Target: an ionisation energy of 7.088 eV, within 0.100 eV, among 12 films that contain aluminium. Each candidate is calculated in turn using LDA in CP2K. Below is the band gap of each candidate, taken from earlier calculations.

```
candidate            crystal structure                     film  band gap (eV)
GaAlN2(11-20)                     P3m1                    4.8 Å          1.635
Al5GaO9(0001)                        –  13 Å, Ga at the surface          4.098
Al4Ga3In2N9(010)                     –  14 Å, In at the surface          0.411
Al2In2BAs5(010)                     Cm                    7.9 Å          0.878
Al2CS(11-20)                       R3m                    6.9 Å          1.058
Al2O3(100)                        C2/m                   11.5 Å          4.598
Al2S3(0001)                       R-3c                   10.9 Å          1.225
Sc2Al5Ga3N10(11-20)                  –   8 Å, Sc at the surface          2.322
Al5Ga3B2N10(11-20)                   –    8 Å, B at the surface          2.158
AlB2N3(010)                         Cm                    5.3 Å          2.598
YSc2AlN4(11-20)                    R3m                    6.3 Å          1.129
Al2GaN3(010)                         –  14 Å, Al at the surface          2.354
```

The choice is guided by earlier results for films that contain aluminium: where the band gap is larger, the ionisation energy is mostly higher too.

Starting with Al4Ga3In2N9(010), the calculated ionisation energy is 4.928 eV. The last result is too low, so a crystal with a larger band gap comes next: AlB2N3(010), at 2.598 eV. It gives 5.462 eV. Too low, so the search moves to a larger band gap and takes Al2O3(100), with 4.598 eV. The result is 7.153 eV. The result is close enough to the target, and the search among crystals stops here.